Using G0W0@PBE in VASP, we calculate the band gap of 9 crystals that contain ruthenium one after the other until one of them comes within 0.03 eV of 0.30 eV. All structures used here were first relaxed with r2SCAN.

For every candidate we already know the mean atomic mass, as listed below.

```
candidate,mean atomic mass (u)
TiRuO3 (R-3),39.4
RuP2 (Pnnm),54.3
PtRu (P4/mmm),148.1
RuSi (P2_13),64.6
TiRuO3 (Cc),39.4
TiRuO3 (R3c),39.4
TiRuTe (half-Heusler),92.2
Ru4Si3Ge (R3),70.1
RuAs2 (Pnnm),83.6
```

In crystals that contain ruthenium, as earlier results show, the band gap mostly decreases as the mean atomic mass becomes higher. This served as our guide in the search.

1. Our first candidate, TiRuO3 (Cc), gives a band gap of 1.36 eV.
2. Too high, so we move to a higher mean atomic mass. The candidate PtRu has 148.1 u and gives 0.00 eV.
3. Too low, so we move to a lower mean atomic mass. The candidate TiRuTe has 92.2 u and gives 1.14 eV.

After three runs, the search ends without a match. The results so far and the rule that guided the search both point to a wanted crystal with a mean atomic mass between 92.2 u and 148.1 u, but none of the candidates not yet tried falls in that range. The closest result was that of PtRu, at 0.00 eV.